Searching crystals of four elements for a chosen mean nearest-neighbour distance

This search goes through 12 crystals of four elements, calculating one mean nearest-neighbour distance at a time with r2SCAN in VASP, until one comes within 0.03 Å of 2.61 Å.

We already have the mean atomic mass for all candidates, as listed below.

| candidate | structure | mean atomic mass (u) |
|---|---|---|
| Na2Bi2S3O | Imm2 | 72.0 |
| Al3In2As4P | Imm2 | 64.1 |
| MnPbSbF | P4/nmm | 100.7 |
| Ca2ZrHfO6 | P4/mmm | 44.6 |
| CdCuSnO3 | Pmm2 | 57.1 |
| NaLiY2S4 | C2/m | 42.0 |
| CaTi2PbO6 | Amm2 | 43.9 |
| Zr6TiGeO16 | C2 | 38.5 |
| LiTaTeO6 | Imma | 45.7 |
| Zr2As3S12N | Pm | 44.8 |
| La4MgIn3Ag8 | Pm-3m | 111.7 |
| TiTaSiC | R3m | 67.2 |

Earlier results for crystals of four elements show that those with a higher mean atomic mass mostly have a larger mean nearest-neighbour distance. We use this to guide the choice of the next candidate.

For MnPbSbF, the first candidate, the calculated mean nearest-neighbour distance is 2.66 Å. That is too high. Moving to a lower mean atomic mass, we take Na2Bi2S3O, whose mean atomic mass is 72.0 u. Its result is 2.60 Å. Since this is close enough to 2.61 Å, we have found the crystal and stop here after two runs.